At which pressure does the minimum direct gap of Zn2HgTe2Se (P3m1) reach 0.964 eV, within 0.006 eV? Calculations with B3LYP in PySCF answer this. The crystal structures had been relaxed with PBEsol before these calculations. Only the settings 0, 2, 4 and 6 GPa are available for runs.

A first run at 0 GPa gives 0.824 eV.

The search started from an extreme setting. That run gave a value that was too low. All remaining settings therefore lie on one side. The next choice was 4 GPa, which gave 0.961 eV. The result lies within the tolerance. No further runs are needed.